This part searches for a value of the pressure that brings the minimum direct gap of GeSiC2 (P-6m2) to 2.881 eV. Results within 0.020 eV count as a match. The method is GLLB-SC, and the program is GPAW. The crystal structures had been relaxed with rev-vdW-DF2 before these calculations. Results can be computed for 0, 2, 4, 6 and 8 GPa, but not for any other setting.

I started at 0 GPa. This gives 3.380 eV.

A value above the target at the end of the range leaves only one direction open. The run with 2 GPa comes next and gives 3.200 eV.

The last two runs define a straight line. This line reaches the target at roughly 5.5 GPa. The run at the nearest setting, 6 GPa, gives 2.930 eV.

The last change helped, but the target is still not met. The next setting, 8 GPa, goes further in the same direction. It gives 2.836 eV.

Between 6 GPa and 8 GPa there is no further setting. The target of 2.881 eV lies between their two results. Still, both are outside the tolerance. Of the two, 8 GPa comes closest with 2.836 eV. A linear estimate gives about 7.0 GPa for the target.